### Finding a crystal with a target band gap among crystals that contain gallium

The task is to pick out, from 15 crystals that contain gallium, one that has a band gap of 4.0 eV within 0.1 eV. We calculate the band gap for a single candidate at a time with G0W0@PBE, run in VASP. It is important to know that the atomic positions and cell shapes came from an earlier relaxation with r2SCAN. The table below gives the mean atomic mass of each candidate, a value we already know before the search begins.

```
candidate    structure  mean atomic mass (u)
AlGaIn2P4        P-42m                 56.28
Ga2AsP          Pmn2_1                 61.34
GaAl3As4         P-43m                 56.29
Al2GaSb3          Imm2                 81.49
GaInCu2O4        P-3m1                 46.95
Ga2BN3              R3                 32.05
Ga4SbAs2P        P-42m                 72.68
GaInAsP           Pmm2                 72.61
GaBN2             P3m1                 27.14
GaAl3As4          Amm2                 56.29
AlGa2AsP2         P3m1                 50.55
GaAlAs2          P-4m2                 61.64
AlGaS3             R3c                 38.58
ScAlGaInAs4         Pm                 69.52
Al2GaAs3          P3m1                 58.08
```

Earlier work on crystals that contain gallium shows a trend that helps here, since a higher mean atomic mass tends to come with a smaller band gap. Following this trend, we can pick the next candidate more sensibly. Our first choice is GaAl3As4 (Amm2). Its band gap turns out to be 1.9 eV. That falls short of the target, so we move to a lower mean atomic mass and calculate GaBN2 (27.14 u). The result is 4.8 eV. A linear estimate from the last two results gives a mean atomic mass of about 35.18 u. The closest remaining candidate is Ga2BN3, at 32.05 u. The result is 4.0 eV. This crystal therefore meets the target of 4.0 eV within the tolerance, and the search stops after three runs.